For AlIn3As3P (R3m), we search for the biaxial strain in the (0001) plane that gives a density of 5.16 g/cm³, within 0.01 g/cm³. Each run uses LDA in VASP. Only -0.75, 0, +0.75 and +1.5 % are available as settings for the runs.

At +1.5 %, the first calculation yields 5.00 g/cm³. So far the result is too low. We know that stretching a crystal usually lowers its density, so the next run uses +0.75 % and gives 5.05 g/cm³. Fitting a straight line to the last two runs puts the target near -0.90 %. We take -0.75 %, the closest setting, which yields 5.16 g/cm³. This meets the target of 5.16 g/cm³ within the tolerance, which ends the search after three runs.